Goal: the strain along [0001] under uniaxial stress at which the mean nearest-neighbour distance of SrSi2Sn2 (P-3m1) reaches 2.853 Å, within 0.001 Å. Calculations use PBE in VASP. The choice is limited to 0, +0.75, +1.5 and +2.25 %. Runs at other settings are not possible.

Run 1, at 0 %: 2.831 Å. The result is too low. From physics, stretching a crystal usually moves its atoms apart. That points to +0.75 % as the next setting. +0.75 % gives 2.837 Å. Drawing a straight line through the two latest runs points to about +2.75 %. So the next run is at +2.25 %, which gives 2.852 Å. The target was 2.853 Å. This result is within the tolerance. No further runs are needed.